Finding a crystal with a given elastic constant C13 among crystals of space group I4_1/amd

Calculations with PBEsol (VASP) were run on one candidate after the other to find which of 15 crystals of space group I4_1/amd has an elastic constant C13 of 106.10 GPa, with a tolerance of 5.00 GPa. Each candidate's mean nearest-neighbour distance has been obtained in earlier calculations. The values are summarised in the following table.

\begin{tabular}{lr}
\hline
candidate & mean nearest-neighbour distance (Å) \\
\hline
YScN2 & 2.2727 \\
HfO2 & 2.0480 \\
LiAg & 2.7671 \\
YAsO4 & 1.8052 \\
SrSi2 & 2.6012 \\
LuPO4 & 1.6654 \\
ScNO4 & 1.5010 \\
CaSi2 & 2.5482 \\
AuBr & 2.4074 \\
LiTiO2 & 2.0148 \\
TiAl & 2.7030 \\
HfZnN2 & 2.1751 \\
MoB & 2.0837 \\
BSbO4 & 1.5790 \\
ZrSiS4 & 2.2073 \\
\hline
\end{tabular}

The choice of candidates was guided by earlier results for crystals of space group I4_1/amd, in which those with a larger mean nearest-neighbour distance mostly show a lower elastic constant C13.

For YScN2, the first candidate, the result is 94.92 GPa. Since the value is below the target, the next choice is ZrSiS4, whose mean nearest-neighbour distance is smaller at 2.2073 Å. The result is 60.75 GPa. Contrary to the rule of thumb, the value for ZrSiS4 lies further from the target, which indicates that the mean nearest-neighbour distance alone does not decide the outcome. Since the value falls short, a candidate with a smaller mean nearest-neighbour distance comes next. That is YAsO4 (1.8052 Å), which gives 93.41 GPa. A linear estimate from the last two results places the target near a mean nearest-neighbour distance of 1.6490 Å, so LuPO4, at 1.6654 Å the closest among those left, is calculated next. It yields 104.18 GPa. At 104.18 GPa, LuPO4 meets the target, which completes the search after four runs.